Here we search for the pressure that gives ZnTe (wurtzite) a lattice parameter c of 6.8618 Å, within 0.0090 Å, using WC in SIESTA. Only the settings 0, 2, 4 and 6 GPa are available for runs.

The search begins at 2 GPa, which gives 6.9139 Å. So far the result is too high. We know that pressure usually shortens the lattice parameters, so we move to 4 GPa and get 6.8567 Å. This is within the tolerance, so the search stops here.